For ZrHf3TeSe7 (single layer), the question is which share of Hf replaced by Ti gives a lattice parameter b of 12.9685 Å, with a tolerance of 0.0300 Å. The runs use PBEsol in VASP. Calculations are available only at 0, 33.3, 66.7 and 100 %.

A first run at 33.3 % yields 12.7746 Å. The result lies below the target. Since one run cannot show the direction, a second one is made at 66.7 %. It yields 12.5905 Å. That moved away from the target. The next run therefore goes to the other side, at 0 %, and gives 12.9512 Å. Since the value is now within the tolerance, no further runs are needed. The search took three runs in all.